This section searches for the biaxial strain in the (001) plane that gives Na4Br3Cl (Pm-3m) a band gap of 4.40 eV, within 0.01 eV, using optB88-vdW in SIESTA. The workflow can run calculations only at -1, 0, +1 and +2 %.

The first run, at 0 %, gives 4.51 eV. This is above the target, and one run does not show which way to go, so a second run is made at +2 %. It gives 4.40 eV. The result is within the tolerance, which ends the search.